In this example, runs with PBE in VASP are made at different settings of thickness of a film with (11-20) faces until the mean nearest-neighbour distance of MoSiC2 (R3m) lies within 0.001 Å of 1.893 Å. Runs can be carried out at 4.7, 6.2, 7.8 and 9.3 Å, and at no other setting.

The first run, at 4.7 Å, gives 1.881 Å.

An extreme setting was used first, and the value it produced is below the target. Because no setting lies further out, the search proceeds inward to 6.2 Å, which gives 1.883 Å.

Since the last step did not go far enough, the search proceeds to 9.3 Å, where the result is 1.904 Å.

The target is bracketed by the runs at 6.2 Å and 9.3 Å. At 7.8 Å, in between, the result is 1.893 Å.

Since this value is within the tolerance, no further run is needed. In total, the search took four runs.